### Crystals that contain oxygen screened by density

Among 10 crystals that contain oxygen, one with a density of 3.937 g/cm³, within 0.100 g/cm³, was sought. Each candidate was calculated in turn with CHGNet 0.3.0 in the chgnet package.

The mean atomic mass of every candidate was already known and is listed below.

```
candidate,mean atomic mass (u)
MgSiO3 (Cmcm),20.1
TiWO5 (I4mm),44.5
ScGaBi2O6 (R3),62.9
In6WO12 (R-3),56.0
Sr4MgZr3O10 (I-4m2),44.9
TaV3O10 (P1),35.3
BaCaZr2O6 (P4/mmm),45.6
Sr2ZrSnO6 (Amm2),48.1
SnPbO3 (Amm2),74.8
HfTiV2O8 (P2),38.0
```

The choice of the next candidate was guided by earlier results for crystals that contain oxygen: in these, a higher mean atomic mass was mostly found together with a higher density. Sr4MgZr3O10 was taken as the first candidate. Its density was 4.248 g/cm³. The value exceeded the target, so the search moved to a lower mean atomic mass, taking TiWO5 (44.5 u). It gave 4.170 g/cm³. To bring the value down, a lower mean atomic mass was needed. HfTiV2O8, with a mean atomic mass of 38.0 u, came next and gave 5.147 g/cm³. Contrary to the rule of thumb, HfTiV2O8 took the value further from the target. The mean atomic mass alone did not decide the outcome, and the search went on. Since the value was too high, MgSiO3 was calculated next, as its mean atomic mass of 20.1 u was lower. The result was 4.000 g/cm³. With this, the crystal matching 3.937 g/cm³ had been found, after four runs.